Among 12 crystals of space group Fm-3m, we look for one with a formation energy of 2.04 eV/atom, within 0.10 eV/atom, calculating the formation energy with PBE in VASP for one candidate at a time. Earlier calculations give the mean nearest-neighbour distance for every candidate, as summarised in the following table.

| candidate | mean nearest-neighbour distance (Å) |
|---|---|
| CrMoS6 | 2.2691 |
| ZnRePb2O6 | 2.1344 |
| Sr6BiAsN2 | 2.8112 |
| Sr6BiPN2 | 2.8008 |
| Rb2WCl6 | 2.6586 |
| Rb2SnCl6 | 2.7423 |
| ZrNbF6 | 2.0849 |
| ZrHfPb2O6 | 2.2520 |
| RbW3 | 2.8831 |
| Ca2SbPSe6 | 2.6971 |
| NaZr2BiO6 | 2.2434 |
| Na2YAuCl6 | 2.8536 |

In earlier results for crystals of space group Fm-3m, candidates with a larger mean nearest-neighbour distance mostly also had a higher formation energy, so we let the mean nearest-neighbour distance steer the search.

We begin with Sr6BiPN2, whose formation energy comes out at -0.82 eV/atom. Since the value is too low, the next candidate should have a larger mean nearest-neighbour distance. We chose RbW3, with 2.8831 Å, and found 2.07 eV/atom. The result falls within the tolerance, so this is the crystal the search was after.